Which of 11 crystals of space group C2 has a density of 3.6 g/cm³, within 0.3 g/cm³? The candidates are calculated one by one with PBEsol in the unnamed code.

For all candidates, the mean atomic mass is available beforehand. The values are as follows.

```
candidate    mean atomic mass (u)
Cd6TeS5                     80.20
FePdSn2Pb2                 135.68
Ga3AsP2O12                  29.89
Y2ScCu2AgO6                 46.14
Ge3SnSe8                    80.70
Cu5Sn                       72.74
Ag5Sn                      109.68
Zr3Hf2VN6                   63.80
Au5Sn                      183.93
LiVP3HO10                   19.49
Ti3GeO8                     28.69
```

Among crystals of space group C2, a higher mean atomic mass has mostly gone with a higher density in earlier results, and the search makes use of this. The first candidate is Y2ScCu2AgO6, whose density comes out as 5.3 g/cm³. The result lies above the target. Moving to a lower mean atomic mass, the next candidate is Ti3GeO8, at 28.69 u, and it gives 2.0 g/cm³. A straight line through the last two results puts the target at a mean atomic mass of about 37.15 u. Of those left, Ga3AsP2O12 comes nearest (29.89 u), and it gives 3.7 g/cm³. The search is complete, since this crystal meets the target, 3.6 g/cm³.